Calculations with r2SCAN+D3(BJ) in the unnamed code determine at which share of Ba replaced by Ca the formation energy of Ba3SrNb2O9 (P-3m1) reaches -3.219 eV/atom within 0.008 eV/atom. Computations were restricted to 0, 33.3, 66.7 and 100 %.

We start at 33.3 %, which gives -3.146 eV/atom. The value is too high. Since a single run gives no direction, a second run follows at 0 %, giving -3.218 eV/atom. This is within tolerance of the target, and the search ends.